### Searching crystals of two elements for a wanted volume per atom

This search covers 12 crystals of two elements. The goal is a volume per atom of 9.6 Å³, within 1.0 Å³. Candidates are calculated one at a time with vdW-DF2 in VASP. The following table gives the known mean atomic mass of every candidate.

```
candidate,mean atomic mass (u)
BaO2 (I4/mmm),56
NbIr (P4/mmm),143
TiO (WC type),32
SiC (zinc blende),20
ScAl3 (Cu3Au type),31
BN (R3m),12
ScS (rock salt),39
BaO (rock salt),77
HfC (rock salt),95
LaBi (rock salt),174
WC (WC type),98
BaS (rock salt),85
```

Earlier results for crystals of two elements show a trend. Those with a higher mean atomic mass mostly have a larger volume per atom. We use this to choose the next candidate.

We begin with ScAl3, which gives 17.7 Å³. The last result is too high. We therefore try BN, whose mean atomic mass of 12 u is lower. This gives 9.4 Å³. The target of 9.6 Å³ is met by BN, with 9.4 Å³. In total we made two runs.